In this section I look among 15 crystals that contain gallium for one whose formation energy is -1.64 eV/atom, to within 0.09 eV/atom. Each candidate was calculated in turn with r2SCAN, using the unnamed plane-wave code. The table below gives the mean atomic mass of every candidate, which was known before the search began.

```
candidate       structure  mean atomic mass (u)
ZnGaAu       half-Heusler                   111
Al2Ga3As5             R3m                    64
GaInO3                R3c                    47
YSc3Ga2N6            P3m1                    37
Ga2InN3              C222                    49
Ga3InSbAs3             Cm                    84
AlGaW2B2             Amm2                    81
GaGe                I-4m2                    71
AlGaIn4Sb6           P3m1                   107
Al2Ga2SbP3           Amm2                    51
Ga2S3                R-3c                    47
ScAl2GaO6          P2_1/c                    26
Sc6Al3GaN10          Amm2                    28
VGaGe2             P6_3mc                    66
GaIn2Sb2P           I-4m2                    96
```

For crystals that contain gallium, previous results indicate that the formation energy is mostly higher when the mean atomic mass is higher. This tells me which candidate to take next.

I began with GaIn2Sb2P, for which the formation energy comes out as -0.25 eV/atom. Since the value exceeds the target, the next candidate should have a lower mean atomic mass. I chose Al2Ga2SbP3 (51 u) and obtained -0.47 eV/atom. The result is above the target. Moving to a lower mean atomic mass, I took ScAl2GaO6, at 26 u, which gives -2.94 eV/atom. The straight line through the previous two points meets the target at a mean atomic mass near 39 u. I chose YSc3Ga2N6, at 37 u, as the nearest remaining candidate and found -1.41 eV/atom. A linear estimate from the last two results places the target near a mean atomic mass of 35 u. The closest remaining candidate is Sc6Al3GaN10 (28 u), which gives -1.63 eV/atom. With this, I have found the crystal sought. The search took five runs.